**Selecting from crystals that contain tin on the basis of bulk modulus**

To find which of 11 crystals that contain tin reaches a bulk modulus of 247.34 GPa within 6.00 GPa, calculations with PBEsol in VASP 6.6.1 are made candidate by candidate. Values of the volume per atom for all candidates are available from earlier calculations and appear below.

```
candidate          structure  volume per atom (Å³)
Mg4SiSnO8              F-43m                 10.42
CsSnI3      cubic perovskite                 46.71
KYSn2O6               P4/mmm                 13.04
CdSnO3                   R32                 12.96
In2CdSnAs4             I-42m                 28.14
Si2GeSnO8               Cmmm                  9.28
NaSnP                 P6_3mc                 25.09
SnC2O6                    C2                  9.88
Mg3Sn               P6_3/mmc                 22.07
Ge5SnN8                  I-4                 11.86
Ti2SnPbO6              Fm-3m                 11.97
```

The choice is guided by earlier results for crystals that contain tin: in these, a larger volume per atom mostly comes with a lower bulk modulus.

Calculated first, In2CdSnAs4 gives 55.24 GPa. Since the result is too low, the next candidate has a smaller volume per atom. This is Si2GeSnO8, at 9.28 Å³, and it gives 249.91 GPa. The crystal thus meets the target within the tolerance, and the search ended.